We want to find the biaxial strain in the (0001) plane at which TiSiC2 (P6_3mc) has a minimum direct gap of 0.91 eV, to within 0.04 eV. The calculations are done with PBE in Quantum ESPRESSO. Each run must use one of the settings -1.5, 0, +1.5 and +3 %. Other settings are not available.

The starting point is 0 %, with a result of 1.03 eV. That is too high. With one run we cannot tell which way to go, so a second run is made at -1.5 %. It gives 0.84 eV. Since -1.5 % and 0 % are adjacent settings and their results lie on opposite sides of the target of 0.91 eV, the search cannot go further. Neither is close enough. Of the two, -1.5 % comes nearer, giving 0.84 eV. Drawing a straight line between the two results, the target would lie at about -0.9 %.